For YSc2N3 (Immm), the minimum optical phonon frequency depends on the pressure. Runs with PBE in VASP are used to find where it equals 159.4 cm⁻¹, within 2.0 cm⁻¹. Only the settings 0, 2, 4, 6 and 8 GPa can be computed.

The search starts at 0 GPa, where the value is 134.3 cm⁻¹.

With the first run at the edge of the range and its value too low, one side of the range is closed. The next run is at 2 GPa. Its value is 148.0 cm⁻¹.

By a linear estimate, the target lies at about 3.7 GPa. The closest setting we can use is 4 GPa, which gives 159.8 cm⁻¹.

This meets the target of 159.4 cm⁻¹ within the tolerance. The search stops after three runs.